At which share of In replaced by Al does InN (zinc blende) have a longitudinal speed of sound of 6.67 km/s? Tolerance 0.30 km/s. Runs use MACE-MPA-0 in MACE 0.3.16. We can compute at 0, 25, 50, 75 and 100 % and at no other settings.

Initial setting 100 %. Got 10.66 km/s. The first run used the setting at one end of the range. Its value was too high. Only settings on one side are left, so 50 % is next. It gives 6.83 km/s. Close enough to 6.67 km/s. Search done after two runs.